The aim is to find, among 15 crystals of space group Amm2 that contain germanium, a crystal whose mean nearest-neighbour distance is 2.462 Å to within 0.040 Å. Each candidate is calculated in turn with SevenNet-0 using SevenNet.

Each candidate comes with a known mean atomic mass, listed here.

```
candidate    mean atomic mass (u)
ScGe2BiO6                   49.52
MgZnGe4O10                  33.76
ZrGeO3                      42.37
La2SiGe                     94.63
Y2SiGe                      69.63
GeSnO3                      47.87
Ti3Co2NiGe3                 59.78
WSiGe                       94.85
ZrHf2GeO8                   54.07
Sc2SiGe                     47.66
Li8TiGeO8                   16.89
Zr2TiGe3O9                  39.48
MgGeSnO5                    36.95
W2Si3Ge                     87.43
Nb3CoPd2Ge3                 85.38
```

Among crystals of space group Amm2 that contain germanium, earlier results indicate that a higher mean atomic mass usually goes with a larger mean nearest-neighbour distance. That trend is used to guide the search. Zr2TiGe3O9 was calculated first and gives a mean nearest-neighbour distance of 1.922 Å. The value falls short, so the next choice is Y2SiGe, whose mean atomic mass of 69.63 u is higher. Its result is 2.781 Å. Drawing a straight line through the two most recent results suggests a mean atomic mass near 58.43 u, so the next candidate is Ti3Co2NiGe3, with 59.78 u, which yields 2.460 Å. This is the crystal we were looking for, so the search stops here.